## Finding the share of Ga replaced by Al that gives Ga4BiSb3 (Pmm2) a set Poisson's ratio

For Ga4BiSb3 (Pmm2), the share of Ga replaced by Al that gives a Poisson's ratio of 0.267, within 0.001, is sought with PET-MAD-S 1.6 calculations in UPET. Only the settings 0, 25, 50, 75 and 100 % are available for runs.

Run one: 100 %, with 0.274. The first run used the extreme setting and gave a value that is too high, so only settings on one side remain. The next is 50 %, which gives 0.267. That is close enough to 0.267, within tolerance, so no further run is made.